# Finding the shear strain between [11-20] and [0001] that gives Ti (P6/mmm) a chosen product of resistivity and mean free path

Runs with PBEsol in VASP are used to find the shear strain between [11-20] and [0001] that brings the product of resistivity and mean free path of Ti (P6/mmm) to 13.687 ×10⁻¹⁶ Ω m², within 0.010 ×10⁻¹⁶ Ω m². The choice is limited to 0, +0.75, +1.5 and +2.25 %, since runs are possible only there.

The search starts at 0 %, which gives 13.939 ×10⁻¹⁶ Ω m².

At the first setting, which lies at one end of those available, the value is too high. It follows that the next candidate is +1.5 %. This run gives 13.655 ×10⁻¹⁶ Ω m².

The runs at 0 % and +1.5 % lie on either side of the target. At +0.75 %, between them, the value is 13.720 ×10⁻¹⁶ Ω m².

The target of 13.687 ×10⁻¹⁶ Ω m² falls between the results for the adjacent settings +0.75 % and +1.5 %, and neither is within the tolerance. Interpolation gives about +1.13 %. Of the settings available, +1.5 % is closest, with 13.655 ×10⁻¹⁶ Ω m².

All runs described above are collected here in order.

```
strain (%)  resistivity × mean free path (×10⁻¹⁶ Ω m²)
0                                               13.939
1.5                                             13.655
0.75                                            13.720
```